Which strain along [0001] under uniaxial stress yields a volume per atom of 19.414 Å³ (within 0.030 Å³) for CuSe (P6_3/mmc)? We answer with PBEsol calculations in GPAW 26.7.0. The set of possible settings consists of -2, -1, 0, +1 and +2 % and nothing in between.

The first run, at 0 %, gives 19.552 Å³.

We know that stretching a crystal usually gives it more volume. With the current value too high, this points to −1 %, which yields 19.411 Å³.

The result meets the target 19.414 Å³ within the tolerance, and we stop here after two runs.

If we interpolate between the runs, the value reaches exactly 19.414 Å³ at about −0.98 %.